Here the aim was a minimum direct gap of 2.48 eV, within 0.09 eV, among 15 crystals that contain aluminium. Each candidate was calculated in turn at the LDA level in SIESTA.

For each candidate, the table below lists the mean nearest-neighbour distance from earlier calculations.

| candidate | structure | mean nearest-neighbour distance (Å) |
|---|---|---|
| AlSiSe | R-3m | 2.405 |
| Al4GaSb5 | Imm2 | 2.644 |
| LiAlS2 | P3m1 | 2.223 |
| InAlSb2 | R3m | 2.685 |
| Al2GaInN4 | Cm | 1.917 |
| AlIn4As3P2 | R3m | 2.519 |
| Al2GaInN4 | Amm2 | 1.916 |
| Al4AsP3 | Amm2 | 2.366 |
| BaHfAl2O6 | P4/mmm | 1.973 |
| AlAs | wurtzite | 2.447 |
| YAl2N3 | Immm | 2.056 |
| Al3AsP2 | Imm2 | 2.371 |
| Al3BN4 | Cmc2_1 | 1.719 |
| AlGa2N3 | Cc | 1.894 |
| AlGaCu2Se4 | I-4 | 2.399 |

Earlier results for crystals that contain aluminium show that those with a larger mean nearest-neighbour distance mostly have a smaller minimum direct gap, and this trend guided the choice of candidates.

For Al3AsP2, the first candidate, the calculated minimum direct gap is 1.46 eV.

Next, YAl2N3 was chosen for its smaller mean nearest-neighbour distance of 2.056 Å, since the previous value was too low. It yields 1.88 eV.

Being too low, the value calls for a smaller mean nearest-neighbour distance. For AlGa2N3, with 1.894 Å, the result is 2.82 eV.

From the last two results, a straight line meets the target at a mean nearest-neighbour distance of roughly 1.953 Å. Among those left, BaHfAl2O6 is nearest with 1.973 Å, and its result is 2.49 eV.

No other candidates were needed, because this crystal meets the target of 2.48 eV within the tolerance.